This search covers 13 crystals that contain tantalum. The goal is a band gap of 2.1 eV, within 0.1 eV. Candidates are calculated one at a time with mBJ in VASP. Before these calculations, all structures were relaxed with PBEsol. The following table gives the known mean atomic mass of every candidate.

| candidate | structure | mean atomic mass (u) |
|---|---|---|
| TaNbAg2O6 | P4/m | 58.6 |
| TaInO4 | P2/c | 60.0 |
| Na2TaNO6 | R32 | 33.7 |
| LiTaO3 | R-3 | 47.2 |
| Ta3N5 | Cmcm | 76.6 |
| Li2TaNbO6 | R-3 | 38.4 |
| Ta3VO10 | P-4 | 53.8 |
| TaAlPb2O6 | P4/mmm | 71.8 |
| RbK2TaO8 | I-4 | 39.4 |
| TaVO5 | P4/nmm | 44.6 |
| Sr2ScTaO6 | Amm2 | 49.7 |
| TaFeO4 | I-4m2 | 50.1 |
| YTaGe2O6 | Fm-3m | 51.1 |

The choice is guided by earlier results for crystals that contain tantalum. In those, the mean atomic mass and the band gap mostly move in opposite directions. A higher mean atomic mass therefore points to a smaller band gap.

1. The first candidate is TaNbAg2O6. Its band gap comes out as 1.4 eV.
2. We are below the target. Next is YTaGe2O6, with a lower mean atomic mass of 51.1 u. Its result is 2.2 eV.

This crystal meets the tolerance. The search ends after two runs.